For Co3RuSi3Ge (R3), the question is which biaxial strain in the (0001) plane gives a strain normal to the plane of 0.635 % within 0.100 %. Each run is a PET-OMat-S calculation in UPET. Calculations are available only at -1.5, -0.75, +0.75 and +1.5 %.

At +0.75 %, the starting point, the result is -0.566 %.

The current result is too low, and a crystal that is stretched in a plane usually gets thinner across it. The search therefore moves to -0.75 %. This gives 0.585 %.

This value is close enough to 0.635 %, so no further runs are needed. Total: two runs.